Calculations with r2SCAN in VASP 6.6.1 are used to find, among 15 crystals that contain niobium, a crystal whose density equals 9.24 g/cm³ to within 0.20 g/cm³. Only one candidate is calculated at a time. The following table gives the known mean atomic mass of each candidate.

| candidate | mean atomic mass (u) |
|---|---|
| NbWMoC3 (P3m1) | 68 |
| Ta4NbMo3C4 (Pm) | 96 |
| Nb2WMo (P2/m) | 116 |
| TiNb2CN2 (P3m1) | 46 |
| NbCo2 (cubic Laves) | 70 |
| Hf2NbC2N (P3m1) | 81 |
| NbRu2Mo (I4/mmm) | 98 |
| Nb3WMo3 (R3m) | 107 |
| Nb2Co3Ru3 (P-4m2) | 83 |
| Ta2Nb2VC5 (R3m) | 66 |
| Ta2Nb2AsP3 (Cm) | 89 |
| TaNbSi4 (P2) | 64 |
| Nb3AlPtMo3 (R3) | 99 |
| Ta4Nb2C3 (Cm) | 105 |
| Nb4Al3C6 (P6_3/mmc) | 40 |

In earlier results for crystals that contain niobium, the mean atomic mass and the density mostly increase together. This relation, limited to crystals that contain niobium, served as a guide in the search.

Starting with Nb4Al3C6, a value of 5.98 g/cm³ is obtained. As the value falls short of the target, a candidate with a higher mean atomic mass is chosen, namely Hf2NbC2N (81 u), which yields 11.37 g/cm³. As the value exceeds the target, a candidate with a lower mean atomic mass is chosen, namely TaNbSi4 (64 u), which yields 7.38 g/cm³. Based on a straight line through the last two values, the target lies at a mean atomic mass of approximately 72 u. The closest candidate not yet calculated is NbCo2, at 70 u, and its result is 9.43 g/cm³. This is within the tolerance of the target, 9.24 g/cm³, and this crystal is therefore identified as the one sought. The search ended after four runs.